The aim is to find which of 10 crystals of space group P-1 has a Young's modulus of 121.8 GPa, to within 10.0 GPa. The Young's modulus is calculated for one candidate at a time with PBEsol in VASP. Each candidate's formation energy is already known from earlier work and is given in the table below.

```
candidate	formation energy (eV/atom)
PdPtAs4	-0.313
HfSi2GeO8	-2.668
SrCaMg2O8	-1.878
HfTiSn2O8	-2.540
ZrSi2GeO8	-2.622
ScTaO4	-3.289
SiGe2SnO8	-1.984
CsKTl2O2	-0.995
Ti2GeSnO8	-2.414
TiSi2GeO8	-2.598
```

Among crystals of space group P-1, a higher formation energy has mostly gone with a lower Young's modulus in earlier results. The search uses this to pick the next candidate.

The search starts with SiGe2SnO8, which gives 331.2 GPa.

This is too high, so a crystal with a higher formation energy is tried next: PdPtAs4, whose formation energy is -0.313 eV/atom. It gives 123.3 GPa.

This is the crystal that matches 121.8 GPa, so the search finishes here.